**Selecting from crystals that contain aluminium by target Young's modulus**

The aim is to find, among 12 crystals that contain aluminium, one with a Young's modulus of 230.1 GPa, to within 10.0 GPa. The Young's modulus is calculated with MACE-MPA-0 in MACE 0.3.16, one candidate at a time.

For each candidate, the formation energy from earlier calculations is as follows.

```
candidate,structure,formation energy (eV/atom)
Al3Ru4Mo,I4/mmm,-0.551
Zn2Al3In,Fmm2,0.108
Hf5Al2C3,R-3m,-0.806
AlN,Pa-3,-1.091
AlIn3Sb3P,Pmm2,-0.151
Ta3AlC4,C2/m,-0.379
ZnAl2P2I2,C2,-0.384
Al2SiO5,Cmcm,-3.004
Al2Ga6SbAs7,P3m1,-0.346
ScHf3Al2Ga2,C2/m,-0.403
AlInBAs3,P3m1,0.046
AlGaFe2,P4/mmm,-0.195
```

Among crystals that contain aluminium, a higher formation energy has mostly gone with a lower Young's modulus in earlier results. The choice follows this.

The first candidate is Al3Ru4Mo, with a Young's modulus of 329.2 GPa. As the value is above the target, AlInBAs3 is chosen next for its higher formation energy of 0.046 eV/atom. It yields 68.5 GPa. A straight line through the last two results puts the target at a formation energy of about -0.324 eV/atom. Of those left, Al2Ga6SbAs7 comes nearest (-0.346 eV/atom) and gives 79.8 GPa. The last result is too low, so a crystal with a lower formation energy comes next: ScHf3Al2Ga2, at -0.403 eV/atom. It gives 152.9 GPa. Search closed without a match. On the results so far and the rule guiding the search, the wanted crystal should have a formation energy between -0.551 eV/atom and -0.403 eV/atom, but none of the untried candidates falls within that range. The nearest result was that of ScHf3Al2Ga2, at 152.9 GPa.